Finding the biaxial strain in the (001) plane at which Zr2HfNbO8 (P-4m2) reaches a given in-plane stress

Zr2HfNbO8 (P-4m2): which biaxial strain in the (001) plane gives an in-plane stress of 4.75 GPa, to within 0.90 GPa? Calculations with PET-OMAD-S in UPET 0.3.1 should answer this. Only -1.5, -0.75, +0.75 and +1.5 % can be run, and nothing else is available.

Began at -1.5 % and got -8.96 GPa. The result is too low, and more stretching needs more tensile stress. Moved to -0.75 % accordingly, which gives -4.50 GPa.

Drawing a straight line through the last two points puts the target near +0.81 %. The closest setting on offer is +0.75 %. Result: 4.34 GPa. This is close enough to 4.75 GPa, so the search ends here, after three runs.